The question was at which shear strain between [110] and [001] the minimum direct gap of Cs2TeI6 (Fm-3m) would reach 1.723 eV, within 0.004 eV. Calculations with r2SCAN+D4 in VASP 6.6.1 were used to answer it. Before these calculations, the structures had been relaxed with a different method, PBEsol. No settings other than 0, +1.2, +2.4 and +3.6 % could be used for the runs.

Starting at 0 %, the calculation gave 1.803 eV.

The first run used the extreme setting at one end of the available range, and its value was already too high. Only settings on one side of it could therefore bring the value down, and the next run used +2.4 %, which gave 1.748 eV.

A straight line through the two most recent runs met the target at roughly +3.5 %. Since +3.6 % was the nearest available setting, it was taken next. It gave 1.721 eV.

This result met the target of 1.723 eV within the tolerance, which ended the search after three runs.

The runs described above are listed in the table below in the order in which they were carried out.

```json
[
  {"strain (%)": 0, "minimum direct gap (eV)": 1.803},
  {"strain (%)": 2.4, "minimum direct gap (eV)": 1.748},
  {"strain (%)": 3.6, "minimum direct gap (eV)": 1.721}
]
```